The question is which of the 11 crystals that contain aluminium reaches an effective hole mass of 0.363 mₑ within 0.020 mₑ. Each candidate gets its own calculation with mBJ in VASP 6.6.1. Before these calculations, all crystal structures had been relaxed with PBEsol.

Earlier calculations give the band gap for each candidate. They are listed below.

```
candidate  structure  band gap (eV)
AlInP2          P3m1            2.2
Al2GaBAs4      P-42m            1.1
ScAlGaN3        I4mm            1.8
Al2BAsP2       I-4m2            1.4
Al2GaAsP2      I-4m2            2.3
AlGa2BN4          Pm            4.0
Al2AsP          P3m1            2.4
Sc4AlGaN6         Cm            1.9
Al2InAsP2      I-4m2            2.3
YAlInN3         P3m1            2.5
AlInSe3         R-3c            0.7
```

In crystals that contain aluminium, band gap and effective hole mass mostly rise together, according to earlier results. So a larger band gap points to a larger effective hole mass. This guides the choice. First comes YAlInN3, with an effective hole mass of 0.815 mₑ. The result is above the target, so a crystal with a smaller band gap comes next. This is AlInSe3, with 0.7 eV. Its result is 0.184 mₑ. The linear estimate from the last two results is a band gap of about 1.2 eV. Among the remaining candidates, Al2GaBAs4 is nearest, with 1.1 eV. The result is 0.262 mₑ. A straight line through the last two results puts the target at a band gap of about 1.6 eV. Of the candidates left, ScAlGaN3 is closest, at 1.8 eV. It gives 0.431 mₑ. A linear estimate from the last two results gives a band gap of about 1.5 eV. The nearest remaining candidate is Al2BAsP2, with 1.4 eV. Its result is 0.350 mₑ. This crystal meets the target of 0.363 mₑ. The search stops here.